We searched 9 sheets that contain silicon for one with a minimum direct gap of 0.805 eV, within 0.050 eV, computing the minimum direct gap of each candidate in turn with rVV10 in the unnamed code. The mean nearest-neighbour distance of every candidate is available from earlier calculations and is collected here.

```
candidate                   form  mean nearest-neighbour distance (Å)
SiS2       turned 180°, S over S                                2.335
SiBiTe3                 3 layers                                2.649
SiP                 single layer                                2.289
SiPbTeC             single layer                                2.163
ScSiSe3                 4 layers                                2.403
Al2Si4O11               2 layers                                1.644
SiSbTe3                 2 layers                                2.634
SiTe2               single layer                                2.554
In2SiS3                 3 layers                                2.399
```

For sheets that contain silicon, earlier results show a smaller minimum direct gap mostly where the mean nearest-neighbour distance is larger, so this trend guides the search.

A first calculation for SiSbTe3 yields a minimum direct gap of 0.913 eV. Since the result is too high, we chose SiBiTe3, whose mean nearest-neighbour distance is larger at 2.649 Å, and obtained 0.824 eV. This lies within the tolerance around the target of 0.805 eV, so this crystal is the one sought, found after two runs.